Among 10 crystals of space group Pm-3m, one is sought whose mean nearest-neighbour distance equals 2.1307 Å within 0.0200 Å. The candidates are calculated one after the other with r2SCAN+rVV10 in the unnamed code.

The candidates are listed below together with their known mean atomic mass.

| candidate | mean atomic mass (u) |
|---|---|
| NaLi3F4 | 15.0 |
| SrCo3O4 | 41.1 |
| Sc3GaO | 44.1 |
| SrCd3O4 | 61.1 |
| SnPb3O | 151.3 |
| NbO | 54.5 |
| Ti4C3N | 30.2 |
| Zn4Se3S | 66.3 |
| Ti4CN3 | 30.7 |
| Sc3InO | 53.1 |

Among crystals of space group Pm-3m, a higher mean atomic mass has in earlier results mostly gone with a larger mean nearest-neighbour distance, and the search is guided accordingly. The search begins with Sc3InO. Its mean nearest-neighbour distance is calculated to be 2.3931 Å. As the value exceeds the target, the next candidate should have a lower mean atomic mass. This is NaLi3F4, at 15.0 u, which gives 2.0933 Å. The last two results, joined by a straight line, point to a mean atomic mass of about 19.8 u. The nearest candidate left is Ti4C3N (30.2 u), which gives 2.1470 Å. This crystal therefore satisfies the condition, and the search ends after three runs.